Screening of crystals that contain hafnium for a specified bulk modulus

Which of 11 crystals that contain hafnium comes to a bulk modulus of 190 GPa, within 7 GPa, was determined through successive PET-OMat-S calculations in UPET, one candidate per run.

The candidates and their formation energy, as known from earlier calculations, are set out below.

```
candidate     structure  formation energy (eV/atom)
Hf3VWC5             R3m                     -0.6575
HfAg3        Cu3Au type                      0.1988
Hf3Nb2Mo3N8          Pm                     -0.9340
LaZrHf2            Pmm2                      0.2052
Hf3V2CN4            R3m                     -1.3211
ZrHfN                Pm                     -1.3050
Hf2Ti2NbN5          R3m                     -1.6116
Hf2RuWN4           Pmmm                     -0.7294
HfTi3Nb2N6       P4/mmm                     -1.4876
Hf3Ti4N7           Immm                     -1.7834
HfTiB2           Pmn2_1                     -0.7572
```

In earlier results for crystals that contain hafnium, the bulk modulus mostly falls as the formation energy rises, and this relation guided which candidate came next.

The search begins with HfTi3Nb2N6, which gives 267 GPa.

The result lies above the target, and the search moves to a higher formation energy. For HfTiB2 (-0.7572 eV/atom) the calculation yields 188 GPa.

This crystal is therefore the one that was sought, and the search ended there.